The task was to identify which of 17 crystals of space group R3m has a volume per atom of 31.27 Å³ within 0.80 Å³. The volume per atom was computed successively for individual candidates with PBE in VASP 6.6.1. For all candidates, the mean atomic mass is known in advance, as listed below.

| candidate | mean atomic mass (u) |
|---|---|
| Ga3BiO7 | 48.2 |
| Ti2TaCo8W | 77.7 |
| HgGeBiAs | 139.3 |
| Ge2Sn3Pb9 | 169.0 |
| CrTlS2 | 80.1 |
| MgZn4Se5 | 68.1 |
| SnPbSeS | 109.2 |
| HfTi2Nb2N5 | 53.0 |
| HfTi3P3C | 53.4 |
| TbTmCd2Ni8 | 85.2 |
| NbCu3SeS3 | 57.3 |
| TiWGeC | 79.1 |
| Si2Ge5Sn | 67.3 |
| TaGaC2 | 68.7 |
| Y2ZnO4 | 43.9 |
| In5B2Sb7 | 103.4 |
| InBSbN | 65.3 |

The choice of candidates was guided by earlier results for crystals of space group R3m, in which a higher mean atomic mass mostly goes with a larger volume per atom. The search started with MgZn4Se5, whose volume per atom comes out as 24.24 Å³. With the value below the target, the search moved to In5B2Sb7, a crystal with a higher mean atomic mass (103.4 u), which gives 31.20 Å³. The result lies within the tolerance, and this crystal is therefore the one sought.